This section describes a search among 12 crystals of space group Cc for a band gap of 1.25 eV, allowing 0.10 eV. Candidates are calculated one at a time with LDA in VASP 6.6.1.

The following table gives the mean nearest-neighbour distance for each candidate. All values come from earlier calculations.

```
candidate  mean nearest-neighbour distance (Å)
Li2GeS3                                 2.2369
Ag2GeS3                                 2.2870
Au2GeS3                                 2.2747
TiSnO4                                  1.8137
Ga2BP3                                  2.0875
Li2SeO3                                 1.7886
Cu2GeS3                                 2.2226
MgCd2Se3                                2.5651
PdPtSi2                                 2.4163
BeCd2Se3                                2.3410
GaIn2P3                                 2.4009
HfSnO4                                  1.9126
```

We know from earlier results that, within crystals of space group Cc, a larger mean nearest-neighbour distance usually comes with a smaller band gap, and we let this guide the choice.

1. Our first calculation is for TiSnO4, and the result is 3.89 eV.
2. This is too high, so the next candidate should have a larger mean nearest-neighbour distance. We take Li2GeS3, with a mean nearest-neighbour distance of 2.2369 Å, and obtain 2.45 eV.
3. Since the value is too high, we choose PdPtSi2, which has a larger mean nearest-neighbour distance of 2.4163 Å. The calculation yields 0.00 eV.
4. A linear estimate based on the last two points places the target at a mean nearest-neighbour distance of roughly 2.3248 Å. We therefore calculate BeCd2Se3, whose mean nearest-neighbour distance of 2.3410 Å is closest, and obtain 1.25 eV.

With this value inside the tolerance, the search is complete after four runs, and this crystal is the one sought.